For Hf3Al3C5 (P6_3/mmc) we set out to find the biaxial strain in the (0001) plane at which its volume per atom reaches 11.80 Å³, within 0.01 Å³, by calculation with PET-MAD-S 1.6 in UPET. The calculations could only be carried out at -0.5, 0, +0.5 and +1 %, so the answer has to be read from these settings.

At 0 %, the first calculation returned 11.89 Å³.
Since stretching a crystal usually gives it more volume, and the value found so far was too high, the search shifted to −0.5 %, where the result was 11.80 Å³.
Since this is within the tolerance, the search was complete.